**A survey of crystals that contain ruthenium for a chosen density**

We seek, among 11 crystals that contain ruthenium, a crystal whose density equals 9.00 g/cm³ to within 0.30 g/cm³, calculating the density of each candidate in turn with SevenNet using SevenNet-l3i5. The mean atomic mass of every candidate is already known and is listed in the following table.

| candidate | structure | mean atomic mass (u) |
|---|---|---|
| PtRuO4 | Cmmm | 60.0 |
| BaSrRu2O6 | P4/mmm | 52.3 |
| CoRuSi4 | R-3m | 45.4 |
| Ni5CuRu | P-6m2 | 65.4 |
| MnRu5Sn6 | C2/m | 106.0 |
| Ba2RuSnO6 | Fm-3m | 59.0 |
| Cr6CoRuN2 | P4/mmm | 50.0 |
| TiRuO3 | Cc | 39.4 |
| Al3CoRu2 | P-3m1 | 57.0 |
| TaRu | CsCl type | 141.0 |
| TaCo2Ru | P4/mmm | 100.0 |

For crystals that contain ruthenium, earlier results show that the mean atomic mass and the density mostly rise together, with a higher mean atomic mass usually coinciding with a higher density, and the search made use of this.

The first calculation, for CoRuSi4, returns 5.42 g/cm³. Too low a result leads next to TaCo2Ru, whose mean atomic mass of 100.0 u is higher, and the calculation gives 12.57 g/cm³. A straight line through the last two results puts the target at a mean atomic mass of about 72.7 u. Of the remaining candidates, Ni5CuRu comes nearest with 65.4 u, and it gives 9.46 g/cm³. Joining the last two results by a straight line suggests a mean atomic mass near 60.3 u. The nearest remaining candidate is PtRuO4, with 60.0 u, for which the result is 8.92 g/cm³. The crystal thus satisfies the requirement, and the search concluded after four runs.